The question is at which strain along [001] under uniaxial stress the Fermi velocity of ZrMoC2 (P4/mmm) comes to 6.32 ×10⁵ m/s, within 0.01 ×10⁵ m/s. It is settled by LDA calculations run in FLEUR MaX-R8.1. Structures were relaxed beforehand with PBEsol. Calculations are available at 0, +0.75, +1.5 and +2.25 % and at no other settings.

At +1.5 % the result is 6.21 ×10⁵ m/s. Too low, with no direction known from one run. Second run at +2.25 %: 6.14 ×10⁵ m/s. A straight line through the last two runs reaches the target at about +0.32 %. The nearest available setting is 0 %, which gives 6.33 ×10⁵ m/s. This is within the tolerance, so the search ends.

All runs above, in order of execution:

| strain (%) | mean Fermi velocity (×10⁵ m/s) |
|---|---|
| 1.5 | 6.21 |
| 2.25 | 6.14 |
| 0 | 6.33 |